Dependence of the volume per atom of MgZn2CdS4 (P3m1) on strain along [11-20] under uniaxial stress

This search determines the strain along [11-20] under uniaxial stress that brings the volume per atom of MgZn2CdS4 (P3m1) to 22.390 Å³ (tolerance 0.008 Å³). Each run is a PBE calculation in Quantum ESPRESSO 7.5. Runs are available only at -1.5, -0.75, 0, +0.75 and +1.5 %.

A first calculation at +1.5 % yields 22.411 Å³. The current value is too high, and stretching a crystal usually gives it more volume. This points to 0 % as the next setting. It gives 22.310 Å³. The target falls between 0 % and +1.5 %. A run at +0.75 % gives 22.371 Å³. The target of 22.390 Å³ lies between the results for the neighbouring settings +0.75 % and +1.5 %, but neither is within the tolerance. The closest is +0.75 %, with 22.371 Å³. A straight line between the two results reaches the target at about +1.11 %.

The following table gives every run in the sequence in which it was carried out.

| strain (%) | volume per atom (Å³) |
|---|---|
| 1.5 | 22.411 |
| 0 | 22.310 |
| 0.75 | 22.371 |